### Adjustment of the biaxial strain in its plane to reach a chosen work function for TaMoO4 (single layer)

This workflow searches for the biaxial strain in its plane that brings the work function of TaMoO4 (single layer) to 7.382 eV (tolerance 0.007 eV). Each run is a PBEsol calculation in Quantum ESPRESSO 7.5. Runs are possible at -1.5, -0.75, 0, +0.75 and +1.5 % and at no other setting.

Starting at +1.5 % gives a value of 7.248 eV. With the first run at the limit of the range giving too low a value, the remaining settings all lie on one side of it. Of these, +0.75 % is taken next. The result is 7.279 eV. A straight line through the last two runs reaches the target at about -1.74 %. The nearest available setting is -1.5 %, which gives 7.383 eV. The result is close enough to 7.382 eV, and the search stops here after three runs.

A complete list of the runs, in chronological order, is given below.

| strain (%) | work function (eV) |
|---|---|
| 1.5 | 7.248 |
| 0.75 | 7.279 |
| -1.5 | 7.383 |